Which of the crystals of space group P-4m2 has the wanted transverse speed of sound

This search looks among 11 crystals of space group P-4m2 for a transverse speed of sound of 1.704 km/s, within 0.070 km/s, calculating one candidate at a time with MACE-MPA-0 in MACE.

The table lists the mean atomic mass of each candidate, which is already known.

```
candidate    mean atomic mass (u)
Al2PN                       24.74
AlInSbP                     73.63
Ga2PN                       46.11
AlIn2TlSb4                 118.51
LiGa3As2Se2                 65.49
In2PN                       68.66
VWC2                        64.70
Co3Ni3PtW                   91.47
Mn2Co3Ni3                   57.84
AgInTe2                    119.47
MnFe2Co2Ni7                 57.95
```

The choice is guided by earlier results for crystals of space group P-4m2: those with a higher mean atomic mass mostly have a lower transverse speed of sound.

1. The first candidate is In2PN, with a transverse speed of sound of 2.176 km/s.
2. Co3Ni3PtW follows, as its mean atomic mass of 91.47 u is higher and the last result was too high. The result is 2.970 km/s.
3. The result for Co3Ni3PtW moved away from the target, against the rule of thumb, so mean atomic mass is not all that counts. The search goes on. Since the result is too high, AgInTe2 is chosen for its higher mean atomic mass (119.47 u). It gives 1.356 km/s.
4. Using a straight line through the last two results, the target mean atomic mass is about 113.43 u. Among the remaining candidates AlIn2TlSb4 is closest, at 118.51 u, and yields 1.716 km/s.

This matches the target of 1.704 km/s within the tolerance, and after four runs the crystal sought has been found.